Using PBE in GPAW, we calculate the effective hole mass of 10 crystals that contain sulfur one by one until a value of 0.28 mₑ, within 0.02 mₑ, is found. All structures used here were relaxed beforehand with r2SCAN+D3(BJ). As a starting point, the table below gives the band gap of each candidate, taken from earlier calculations.

```
candidate   structure  band gap (eV)
SnSeS            P3m1           0.76
In4TeSe2S          Cm           0.46
HfSeS            P3m1           0.75
HfS2        CdI2 type           1.03
WS2               R3m           1.03
ZrPtSe2S2          Pm           0.43
Zr2Sn2SeS7       P3m1           0.33
SiSnSe3S         P3m1           0.49
ZrS2           P6_3mc           0.88
HfS2           P6_3mc           1.07
```

Earlier results for crystals that contain sulfur show that those with a larger band gap mostly have a larger effective hole mass. This tendency guides the choice among the candidates. We start with WS2, which gives 0.67 mₑ. With the result above the target, we continue with SiSnSe3S, whose band gap is smaller at 0.49 eV. It gives 0.53 mₑ. This is too high, so a crystal with a smaller band gap comes next: Zr2Sn2SeS7, whose band gap is 0.33 eV. It gives 0.28 mₑ. This crystal is therefore the one that was sought, and the search ends after three runs.